Goal: a band gap of 2.06 eV for SiC (P6_3mc), within 0.01 eV, by choice of biaxial strain in the plane normal to [001]. The runs are done with LDA in the unnamed code. Only the settings -3, -2.25, -1.5, -0.75 and 0 % are available for runs.

The search begins at 0 %, with a result of 2.18 eV. The first result, taken at an end of the range, was too high. This leaves only one direction open. Running with -0.75 % gives 2.12 eV. The last two runs define a line that meets the target near -1.50 %. Running at -1.5 %, the nearest setting, gives 2.06 eV. This falls within the tolerance. The search is complete after three runs.

The following table summarizes every run in the order in which it was performed.

```
strain (%),band gap (eV)
0,2.18
-0.75,2.12
-1.5,2.06
```